Here is how I searched 11 crystals that contain chromium for a density of 10.30 g/cm³, within 0.20 g/cm³. The runs used PBEsol in VASP, one candidate at a time. The table lists the mean atomic mass of each candidate. These values were known beforehand.

| candidate | structure | mean atomic mass (u) |
|---|---|---|
| TaNbCrN3 | Imm2 | 61 |
| Cr3Te2Se | P-6m2 | 82 |
| TiCrN2 | P2/m | 32 |
| Cr3SiP | P-42_1m | 43 |
| Zn2CrAu | P4/mmm | 95 |
| CrP2O6 | P-31m | 23 |
| Cr6AlGa | Pm-3 | 51 |
| CrW2MoC4 | Pmm2 | 70 |
| Cr2AlCuSe6 | R3 | 67 |
| TaCrN2 | P-6 | 65 |
| CrMoN2 | Pmm2 | 44 |

For crystals that contain chromium, earlier results show a clear trend. A higher mean atomic mass usually means a higher density. So I picked candidates with that in mind.

I started with TaCrN2, which gave 10.85 g/cm³. That is too high, so I picked a crystal with a lower mean atomic mass: TaNbCrN3, at 61 u. It gave 10.27 g/cm³. That matches 10.30 g/cm³ within the tolerance. This is the one. It took two runs.